We search 10 films that contain scandium for one with a minimum direct gap of 2.522 eV, within 0.100 eV, computing candidates one by one with r2SCAN in the unnamed plane-wave code.

From earlier calculations, the mean nearest-neighbour distance of every candidate is already known:

```
candidate,crystal structure,film,mean nearest-neighbour distance (Å)
ScAlN2(010),Pna2_1,3.4 Å,1.842
Sc2GaN3(100),Cmc2_1,5.4 Å,2.003
Sc2O3(0001),R-3c,4.8 Å,1.948
ScAlMgO4(11-20),R3m,8.2 Å,1.894
ScInS2(11-20),P6_3/mmc,3.7 Å,2.573
ScAl2InO6(001),P2_1/c,10.3 Å,1.847
Sc4AlN5(010),Immm,8.9 Å,2.145
Sc3AlN4(11-20),R-3m,6.2 Å,1.995
Y2Sc2Si3(11-20),P-6m2,4.7 Å,2.697
ScTaO4(010),P2/c,11.3 Å,1.930
```

The choice is guided by earlier results for films that contain scandium: where the mean nearest-neighbour distance is larger, the minimum direct gap is mostly smaller.

First up is ScAl2InO6(001): 2.407 eV. Below target, so we choose a smaller mean nearest-neighbour distance. ScAlN2(010) (1.842 Å) gives 2.493 eV. That matches the target of 2.522 eV, and the search among crystals stops here.